This entry searches 10 crystals that contain silicon for a band gap of 1.7 eV within 0.1 eV. Each candidate is calculated in turn with r2SCAN in VASP 6.6.1.

Earlier calculations give the formation energy of each candidate, listed below.

```
candidate	formation energy (eV/atom)
Nb4Co4SiGe3 (P-43m)	-0.5595
SiSn (P-3m1)	0.1384
Ni3Ru2Si10 (Immm)	-0.3739
SiPb2O4 (I4/mmm)	-1.8401
Pt7Si2Ge2 (P3m1)	-0.3746
Si5Sn (P-6m2)	0.1250
Si7Sn9 (Cm)	0.1496
SnSiO4 (Cc)	-2.2281
PtSi (Pnma)	-0.6898
Na2SiO3 (Cmc2_1)	-2.5954
```

Among crystals that contain silicon, a higher formation energy has mostly gone with a smaller band gap in earlier results. The choice of the next candidate relies on this, within crystals that contain silicon only.

The first candidate is Na2SiO3, with a band gap of 4.7 eV. The next candidate, PtSi, has a higher formation energy of -0.6898 eV/atom and gives 0.0 eV. The result falls short of the target. Next is SiPb2O4, whose formation energy is lower at -1.8401 eV/atom, and it gives 1.7 eV. This matches the target of 1.7 eV within the tolerance, so the crystal is the one looked for.